This brief records a search for the biaxial strain in the (0001) plane that brings the effective hole mass of Mo2Se3S (P3m1) to 0.827 mₑ, to within 0.009 mₑ, using r2SCAN+D3(BJ) as implemented in GPAW. Only the settings -1, 0, +1 and +2 % are accessible to the calculations.

Starting at 0 %, the value obtained is 0.872 mₑ. Since the value is too high and the direction is not yet known, +1 % is tried next. The result is 0.822 mₑ. This lies within the tolerance, and the search ends here. An interpolation between the runs places the exact value of 0.827 mₑ at approximately +0.90 %.